Which of 10 films that contain cadmium has an ionisation energy of 5.5 eV, within 0.1 eV? We calculate the ionisation energy for one candidate at a time with PBEsol in the unnamed plane-wave code. For each candidate, the mean nearest-neighbour distance is available from previous calculations and is listed below.

<table>
<tr><th>candidate</th><th>crystal structure</th><th>film</th><th>mean nearest-neighbour distance (Å)</th></tr>
<tr><td>Zn2CdHg2Te5(010)</td><td>Imm2</td><td>6.7 Å</td><td>2.687</td></tr>
<tr><td>Mg2Cd2HgTeSe4(100)</td><td>C2</td><td>9.7 Å</td><td>2.570</td></tr>
<tr><td>CdCN2(11-20)</td><td>R-3m</td><td>8.8 Å</td><td>1.488</td></tr>
<tr><td>Cd2SeS(110)</td><td>P4/mmm</td><td>11.0 Å</td><td>2.682</td></tr>
<tr><td>Cd2TeSe(11-20)</td><td>P3m1</td><td>11.1 Å</td><td>2.645</td></tr>
<tr><td>MgZnCd2S4(11-20)</td><td>P3m1</td><td>8.0 Å</td><td>2.376</td></tr>
<tr><td>CdPbSeS(11-20)</td><td>R3m</td><td>6.3 Å</td><td>2.594</td></tr>
<tr><td>CdSn4Se5(100)</td><td>I4/m</td><td>18.6 Å</td><td>2.786</td></tr>
<tr><td>CdSe(10-10)</td><td>wurtzite</td><td>18.6 Å</td><td>2.603</td></tr>
<tr><td>Cd5Te3Se2(100)</td><td>I-4m2</td><td>6.7 Å</td><td>2.671</td></tr>
</table>

Earlier results for films that contain cadmium show that those with a larger mean nearest-neighbour distance mostly have a lower ionisation energy, and we use this to guide the choice. Cd2SeS(110) goes first, with an ionisation energy of 5.2 eV. That is too low, so next comes a crystal with a smaller mean nearest-neighbour distance: Mg2Cd2HgTeSe4(100), whose mean nearest-neighbour distance is 2.570 Å. It gives 5.9 eV. Drawing a straight line through the last two points, we expect the target at a mean nearest-neighbour distance of roughly 2.634 Å. Cd2TeSe(11-20), with 2.645 Å, is nearest among those left. Its result is 5.5 eV. Its value matches the target of 5.5 eV within the tolerance, so this is the crystal the search was meant to find.